**Screening crystals of space group R-3m that contain platinum by maximum atomic spin moment**

Among 9 crystals of space group R-3m that contain platinum, we want one whose maximum atomic spin moment is 0.78 μB, within 0.08 μB. The maximum atomic spin moment comes from PBEsol calculations in the unnamed plane-wave code, one crystal at a time. For each candidate, the density of states near the Fermi level is known from earlier work. Here are the values.

```
candidate  DOS within 0.2 eV of the Fermi level (states/eV per atom)
FeCo2Pt4                                                       0.965
Fe2Ni2Pt                                                       0.829
CoPt                                                           1.019
Fe6CoPt                                                        0.660
Ni6Pt                                                          1.639
CoPd6Pt                                                        1.387
NiPt                                                           1.460
FeNi2Pt2                                                       1.135
CoNi6Pt                                                        1.584
```

Earlier results for crystals of space group R-3m that contain platinum show a pattern. Those with a higher density of states near the Fermi level mostly have a smaller maximum atomic spin moment. This guides our choice.

Candidate 1 is FeNi2Pt2. We get a maximum atomic spin moment of 2.71 μB. Too high. We move to a higher density of states near the Fermi level and choose Ni6Pt, whose density of states near the Fermi level is 1.639 states/eV per atom. The result is 0.71 μB. This value is close enough to 0.78 μB. We have found our crystal.